Among 16 films with (001) faces that contain oxygen, we looked for a crystal with an ionisation energy of 6.439 eV, within 0.100 eV. Each candidate was calculated separately with LDA in SIESTA. The crystal structures had been relaxed beforehand with PBE.

For each candidate, the band gap was available from previous calculations. These values are listed here.

```json
[
  {"candidate": "ZrSO(001)", "crystal structure": "P2_13", "film": "8.6 Å", "band gap (eV)": 1.910},
  {"candidate": "ScAlO3(001)", "crystal structure": "Pnma", "film": "9.9 Å", "band gap (eV)": 3.471},
  {"candidate": "Ag2SO4(001)", "crystal structure": "Fddd", "film": "12.3 Å", "band gap (eV)": 1.293},
  {"candidate": "SrMoO4(001)", "crystal structure": "I4_1/a", "film": "6.1 Å", "band gap (eV)": 3.662},
  {"candidate": "NbNO(001)", "crystal structure": "P2_1/c", "film": "7.7 Å", "band gap (eV)": 1.590},
  {"candidate": "FeSiO3(001)", "crystal structure": "C2/c", "film": "5.0 Å", "band gap (eV)": 0.300},
  {"candidate": "Ba2MnO3(001)", "crystal structure": "C2/c", "film": "19.0 Å", "band gap (eV)": 0.559},
  {"candidate": "HfGeO4(001)", "crystal structure": "I4_1/a", "film": "10.6 Å", "band gap (eV)": 3.434},
  {"candidate": "Ga2Ge2O7(001)", "crystal structure": "C2/c", "film": "4.6 Å", "band gap (eV)": 2.568},
  {"candidate": "CaSnO3(001)", "crystal structure": "Pnma", "film": "5.6 Å", "band gap (eV)": 1.758},
  {"candidate": "HfCdO3(001)", "crystal structure": "C2/m", "film": "14.1 Å", "band gap (eV)": 2.463},
  {"candidate": "HfO2(001)", "crystal structure": "P2_1/c", "film": "5.2 Å", "band gap (eV)": 4.094},
  {"candidate": "GeO2(001)", "crystal structure": "rutile", "film": "8.7 Å", "band gap (eV)": 0.186},
  {"candidate": "YNbO4(001)", "crystal structure": "P2/c", "film": "5.3 Å", "band gap (eV)": 3.970},
  {"candidate": "ZrSiO4(001)", "crystal structure": "I4_1/a", "film": "8.0 Å", "band gap (eV)": 3.915},
  {"candidate": "Al4SiO8(001)", "crystal structure": "C2/m", "film": "22.3 Å", "band gap (eV)": 2.470}
]
```

Previous results for films with (001) faces that contain oxygen pointed to a higher ionisation energy in those with a larger band gap, and this served as the guide for the search. The first candidate was SrMoO4(001), whose ionisation energy came out at 7.085 eV. Because the last result was too high, HfGeO4(001), with a smaller band gap of 3.434 eV, was calculated next and gave 7.751 eV. With HfGeO4(001), the result moved away from the target although the rule of thumb suggested otherwise, so the band gap was not the only factor at work. The search continued. With the result too high, we chose HfCdO3(001), whose band gap of 2.463 eV was smaller. Its calculation gave 6.508 eV. This was the crystal in question, found after three runs.